We need the strain along [0001] under uniaxial stress that brings the band gap of Ga2O3 (R-3c) to 2.57 eV, within 0.01 eV. Runs are made with PBEsol in VASP 6.6.1. We can run at -2, -1, 0, +1 and +2 % and at no other setting.

We begin at 0 % and get 2.67 eV. That is too high. One run does not show which way to go, so a second run is made at +2 %. It gives 2.57 eV. This is within the tolerance. The search ends after two runs.